## Finding the thickness of a film with (101) faces that gives CuO (P4_2/mmc) a target mean nearest-neighbour distance

At which thickness of a film with (101) faces does the mean nearest-neighbour distance of CuO (P4_2/mmc) reach 1.908 Å, within 0.002 Å? Calculations with MACE-MPA-0 in MACE answer this. Calculations are available only at the following settings: 5, 7.6, 10.1 and 12.6 Å.

A first calculation at 5 Å yields 1.859 Å. The opening run took the outermost setting and fell short of the target. This leaves a single direction open. Moving to 10.1 Å gives 1.897 Å. The last step did not go far enough. At 12.6 Å the result is 1.908 Å. The search is complete, since the result now meets the target of 1.908 Å within the tolerance. It used three runs.